**The pressure at which Mg2ZnGe3S6 (P2/m) reaches the wanted density**

We looked for the pressure that brings the density of Mg2ZnGe3S6 (P2/m) to 4.38 g/cm³, with a tolerance of 0.02 g/cm³, using r2SCAN in VASP. Our choice was restricted to the settings we could actually run, which were 0, 3, 6 and 9 GPa.

We started at 0 GPa and got 3.96 g/cm³.

Our current value is too low. From physics we expect that pressure raises the density. Following that, we chose 3 GPa, and it gave 4.11 g/cm³.

The linear estimate from the last two runs is about 8.4 GPa. We used 9 GPa, the nearest available setting, which gives 4.37 g/cm³.

This meets the target of 4.38 g/cm³ within the tolerance, which ends the search.